# The minimum direct gap of crystals that contain boron: locating a crystal with a wanted value

Among 13 crystals that contain boron, the one with a minimum direct gap of 1.36 eV is to be found, to within 0.10 eV. The candidates are calculated one at a time in VASP with r2SCAN.

Each candidate has a known mean atomic mass, and these values are listed in the following table.

```
candidate,mean atomic mass (u)
B7P2N5 (I-4m2),14.83
B5As2P3 (R3m),29.68
CuBSeS (P-4),46.35
Ba3BPO7 (P6_3mc),47.15
AgBO2 (I-42d),37.67
Ga2BP3 (Imm2),40.53
SrAl2B2O7 (R32),22.93
GaBAs2 (P-4m2),57.59
MgB2C2 (P-3m1),13.99
Al2BN3 (I-4m2),17.80
GaIn2B2P5 (R3m),47.59
In5BN6 (P31m),55.75
AlBAs2 (P3m1),46.91
```

Among crystals that contain boron, a higher mean atomic mass has mostly been found together with a smaller minimum direct gap in earlier results. The search is guided by this rule. The search is started with MgB2C2. Its minimum direct gap comes out as 3.50 eV. A higher mean atomic mass should bring the value down, so AgBO2 is chosen, with 37.67 u. Its result is 2.05 eV. From the last two results, a straight line suggests a mean atomic mass of about 48.94 u. The candidate closest to this is GaIn2B2P5, with 47.59 u, and a value of 0.20 eV is found. By a linear estimate through the last two points, a mean atomic mass of about 41.37 u would be needed. Of the candidates not yet calculated, Ga2BP3 comes nearest, at 40.53 u, and its result is 1.44 eV. With this crystal the target is reached, so no further candidates need to be calculated.